# Tuning the minimum direct gap of InCuSe2 (I-42d) by biaxial strain in the (100) plane

My aim in this section is to find the biaxial strain in the (100) plane at which InCuSe2 (I-42d) attains a minimum direct gap of 0.42 eV, to within 0.01 eV. The calculations were done with TASK, using GPAW. Before these calculations, I relaxed the structures with a different method, PBEsol. Calculations are available only at the following settings: 0, +0.8, +1.6 and +2.4 %.

A first calculation at 0 % yields 0.48 eV. I began at one end of the range of settings, and the result there was too high. All remaining candidates lie on the opposite side, so the second run uses +1.6 %. It gives 0.37 eV. A straight line through the last two runs reaches the target at about +0.87 %. The nearest available setting is +0.8 %, and there I obtain 0.42 eV. With this result inside the tolerance, no further runs are needed. The search took three runs.